Finding a target defect formation energy within tantalum vacancies

Which of 8 tantalum vacancies has a defect formation energy of 6.0 eV, within 0.3 eV? I calculate the defect formation energy with SevenNet-l3i5 in SevenNet, one candidate at a time. For each candidate, the outward shift of the neighbours is available from earlier calculations:

```
candidate  crystal structure                                                                 defect  mean outward shift of neighbours (Å)
TaCu                    R-3m                                           Ta vacancy, cell of 31 atoms                                -0.064
Hf2TaC3               I4/mmm                                           Ta vacancy, cell of 29 atoms                                 0.144
TaSi3C4                 P3m1                                           Ta vacancy, cell of 31 atoms                                 0.063
TaW2                    Fmmm  Ta vacancy, −1.2% biaxial strain in the (001) plane, cell of 35 atoms                                -0.029
Ba2TaBiO6                R-3                                           Ta vacancy, cell of 39 atoms                                 0.260
LuTaO4                  P2/c                                           Ta vacancy, cell of 23 atoms                                 0.305
Ta3Nb2C5                R-3m                             Ta vacancy (site 2 of 2), cell of 39 atoms                                 0.073
TaWSe4                     –                                    Ta vacancy, sheet, cell of 35 atoms                                -0.024
```

Among tantalum vacancies, those with a larger outward shift of the neighbours have mostly shown a higher defect formation energy in earlier results. I relied on this when selecting candidates. I start with the Ta vacancy in TaSi3C4, whose defect formation energy comes out at 4.3 eV. The last result falls short, so I turn to the Ta vacancy in Ta3Nb2C5, whose outward shift of the neighbours of 0.073 Å is larger. This gives 4.3 eV. That is too low, so I take a crystal with a larger outward shift of the neighbours next: the Ta vacancy in Hf2TaC3, with 0.144 Å. It gives 5.8 eV. This is the crystal I was looking for.